The question is at which pressure the electron mean free path at 300 K of HfB2 (P6/mmm) reaches 50.48 nm, within 0.30 nm. We answer it with r2SCAN calculations in the unnamed plane-wave code. The available runs are at 0, 2.5, 5, 7.5 and 10 GPa only.

The first run, at 0 GPa, gives 45.95 nm. The first run used a setting at the end of the range. Its result was too low. Only settings on one side remain. The next run uses 2.5 GPa. It gives 47.49 nm. Drawing a line through the last two points puts the target near 7.4 GPa. We take 7.5 GPa, the closest option, and get 50.53 nm. This is close enough to 50.48 nm, within the tolerance. The search ends after three runs.

The following table puts the runs described above side by side, in the sequence they were made.

```
pressure (GPa)  electron mean free path at 300 K (nm)
0                                               45.95
2.5                                             47.49
7.5                                             50.53
```